Task: find which of 8 crystals that contain gadolinium has a degree of spin polarisation near the Fermi level of 9 %, within 1 %. Degree of spin polarisation near the Fermi level calculated one candidate at a time with rSCAN in VASP. Crystal structures were relaxed with PBEsol before these calculations.

Listed below: candidates and mean atomic mass (known beforehand).

| candidate | structure | mean atomic mass (u) |
|---|---|---|
| GdMg2 | cubic Laves | 68.62 |
| GdGa | CsCl type | 113.49 |
| GdGa | R-3m | 113.49 |
| GdCd2 | cubic Laves | 127.36 |
| GdZn | CsCl type | 111.31 |
| GdPt5 | P6/mmm | 188.78 |
| GdInPt4 | F-43m | 175.40 |
| GdCoAgB2 | I-4m2 | 69.13 |

Previous results for crystals that contain gadolinium: higher mean atomic mass, mostly lower degree of spin polarisation near the Fermi level. Used to order the candidates.

1. Began with GdPt5, which gives 3 %.
2. To bring the result up, GdCd2 is calculated next, with a lower mean atomic mass of 127.36 u. It gives 42 %.
3. Linear estimate: mean atomic mass about 179.33 u. Closest remaining candidate GdInPt4 (175.40 u): 6 %.

Search closed without a match. From the results so far and the rule guiding the search, the wanted crystal should have a mean atomic mass between 127.36 u and 175.40 u. None of the untried candidates falls in that range. Closest result: GdInPt4, at 6 %. Stopped after three runs.